### Finding a crystal with a set surface energy among films that contain niobium

This search covers 11 films that contain niobium and looks for a surface energy of 1.736 J/m² within 0.050 J/m², using CHGNet 0.3.0 as implemented in the chgnet package for one candidate after another.

The table below lists the mean nearest-neighbour distance of each candidate, taken from earlier calculations.

<table>
<tr><th>candidate</th><th>crystal structure</th><th>film</th><th>mean nearest-neighbour distance (Å)</th></tr>
<tr><td>Nb2AsP(010)</td><td>Imm2</td><td>6.8 Å</td><td>2.545</td></tr>
<tr><td>TiNbO4(100)</td><td>Cmmm</td><td>13.2 Å</td><td>1.934</td></tr>
<tr><td>NbCrP(001)</td><td>Pnma</td><td>3.7 Å</td><td>2.427</td></tr>
<tr><td>NbReSi(10-10)</td><td>P-62m</td><td>5.9 Å</td><td>2.510</td></tr>
<tr><td>NbMnP(010)</td><td>Pnma</td><td>3.6 Å</td><td>2.353</td></tr>
<tr><td>NbO2(100)</td><td>C2/m</td><td>12.4 Å</td><td>1.942</td></tr>
<tr><td>NbGaO4(001)</td><td>C2/m</td><td>12.6 Å</td><td>1.912</td></tr>
<tr><td>NbN(10-10)</td><td>NiAs type</td><td>7.7 Å</td><td>2.162</td></tr>
<tr><td>NbW2Mo(010)</td><td>Cmm2</td><td>4.5 Å</td><td>2.684</td></tr>
<tr><td>NbAlO4(010)</td><td>Cmmm</td><td>12.9 Å</td><td>1.922</td></tr>
<tr><td>NbO(110)</td><td>Pm-3m</td><td>6.9 Å</td><td>2.001</td></tr>
</table>

Earlier results tell us that for films that contain niobium, the surface energy is mostly higher when the mean nearest-neighbour distance is larger. That guides the choice here.

For NbGaO4(001), the first candidate, the surface energy is 0.382 J/m².

Too low. The next candidate is Nb2AsP(010), with a larger mean nearest-neighbour distance of 2.545 Å, and it gives 1.410 J/m².

To bring the value up we choose a larger mean nearest-neighbour distance: NbW2Mo(010) has 2.684 Å and gives 2.058 J/m².

No crystal was found in this search. The rule we followed, read together with the values calculated so far, puts the mean nearest-neighbour distance of the wanted crystal between 2.545 Å and 2.684 Å. We have no untried candidate in that interval, so the search stops. Of everything computed, NbW2Mo(010) came nearest, with 2.058 J/m².